This run series determines the biaxial strain in the (0001) plane at which the volume per atom of WSe2 (P6_3/mmc) reaches 19.67 Å³, within 0.06 Å³. Each run is a PBE+D3(BJ) calculation in GPAW 26.7.0. Calculations are restricted to the settings -3, -2, -1 and 0 %.

The first run is at 0 %. It gives 19.80 Å³. The current value is too high. It is known that stretching a crystal usually gives it more volume. The search therefore moves to -1 %, which gives 19.49 Å³. The search ends without a match. The settings -1 % and 0 % are adjacent, and their results bracket the target of 19.67 Å³. Neither is close enough. The nearest result is 19.80 Å³, from 0 %. Interpolating linearly between them gives about -0.4 %.